Using VASP 6.6.1 at the PBE level, we search for the biaxial strain in the (0001) plane at which HfSiC2 (P6_3mc) attains a volume per atom of 13.345 Å³, to within 0.010 Å³. Runs are available exclusively at 0, +0.5, +1 and +1.5 %, and no intermediate settings were examined.

Starting at 0 %, we obtain 13.252 Å³. The result to date is too low. It is established that stretching a crystal usually gives it more volume, so the search continues with +1 %, for which a value of 13.448 Å³ is obtained. The last two runs, joined by a straight line, indicate a setting of about +0.47 %. The nearest available choice is +0.5 %, returning 13.350 Å³. The result agrees with 13.345 Å³ to within the tolerance, so the search ends here, after three runs in total.